Among 11 crystals of space group P-3m1, I looked for one with a mean nearest-neighbour distance of 2.2571 Å, within 0.0200 Å. I calculated the mean nearest-neighbour distance with LDA in VASP, one candidate at a time.

The mean atomic mass of each candidate was already known. I list it below.

```
candidate   mean atomic mass (u)
ScGaCu2O4                     38
Ir3Si2                       127
Sc5InN6                       35
SrMn2As2                      69
In3Au2                       148
Zr5TaSi2C4                    62
Li13Ge5                       25
GeSn2Te3                     115
ZrTiC2                        41
SiGe                          50
Ti3TaS8                       48
```

I chose candidates using a trend from earlier results for crystals of space group P-3m1. Within this group, a higher mean atomic mass is mostly accompanied by a larger mean nearest-neighbour distance. First I calculated Sc5InN6 and got 2.2247 Å. The result was below the target, so the next run was ZrTiC2, with its higher mean atomic mass of 41 u. It gave 2.2264 Å. That is too low, so I moved to a crystal with a higher mean atomic mass: Ti3TaS8, at 48 u. It gave 2.4017 Å. The search ended with no crystal found. From the rule I followed and the values collected so far, I expected the mean atomic mass of the wanted crystal to fall between 41 u and 48 u. No candidate left untried has a mean atomic mass in that interval. Of the crystals I did compute, ZrTiC2 came closest, with 2.2264 Å.